This search covers 9 crystals of three elements. The target is a band gap of 3.085 eV, with a tolerance of 0.100 eV, and I calculate the candidates singly with HSE06 in PySCF. The crystal structures used here had already been relaxed with PBEsol before I ran these calculations.

The candidates are listed below with their known values of mean atomic mass.

| candidate | structure | mean atomic mass (u) |
|---|---|---|
| K4H3I | Pm-3m | 35.79 |
| RbKH2 | P4/mmm | 31.65 |
| RbTlH2 | P4/mmm | 72.97 |
| Au4BrN | P-43m | 146.97 |
| In2SbP | R3m | 95.59 |
| Hg2TeSe | P3m1 | 151.94 |
| AlInP2 | P-4m2 | 50.94 |
| PbZrO3 | P4mm | 69.28 |
| GeSnSe4 | I-4 | 84.54 |

To choose the next candidate, I relied on earlier results for crystals of three elements: in these, a higher mean atomic mass mostly comes with a smaller band gap.

The first calculation, for In2SbP, gives 0.000 eV. The value is too low. So the next pick is RbKH2, whose mean atomic mass is lower, at 31.65 u. It gives 3.496 eV. A straight line through the last two results puts the target at a mean atomic mass of about 39.17 u. Of the remaining candidates, K4H3I comes nearest (35.79 u), and it gives 4.021 eV. Against the rule of thumb, K4H3I took the result further from the target. The mean atomic mass is clearly not the only factor, and the search goes on. Since the result is too high, I moved to PbZrO3, whose mean atomic mass is higher at 69.28 u. The result is 3.139 eV. This crystal meets the target of 3.085 eV, and I stopped the search here.